### Which of the crystals of space group C2/m has the desired mean nearest-neighbour distance?

We search among 11 crystals of space group C2/m for one whose mean nearest-neighbour distance equals 2.5026 Å to within 0.0300 Å. Each candidate is calculated in turn, using PBEsol in the unnamed plane-wave code.

The following table gives the known mean atomic mass of each candidate.

| candidate | mean atomic mass (u) |
|---|---|
| GeSe4C | 66.8 |
| CoNi2Rh | 69.8 |
| Cr2NiS4 | 41.6 |
| LuScMn4O8 | 40.5 |
| ZnCdHgO3 | 71.1 |
| Hf3CrN4 | 80.4 |
| TiMo6 | 89.1 |
| Sn5PbSe6 | 106.2 |
| Si3GeO8 | 23.7 |
| Mn2NiIr | 90.2 |
| ZrHfO4 | 55.6 |

For crystals of space group C2/m, earlier results suggest that the mean atomic mass and the mean nearest-neighbour distance tend to rise together: a higher mean atomic mass mostly comes with a larger mean nearest-neighbour distance. This guides the choice of candidates. Taking Hf3CrN4 first, we obtain 2.1585 Å. Being below the target, the result points toward a higher mean atomic mass, so we calculate Sn5PbSe6 (106.2 u) and find 2.9634 Å. If the last two results are joined by a straight line, the target falls at a mean atomic mass of about 91.4 u. The nearest candidate still available is Mn2NiIr, at 90.2 u, with a result of 2.5135 Å. Because this result meets the target of 2.5026 Å within the tolerance, this crystal is the one the search was after.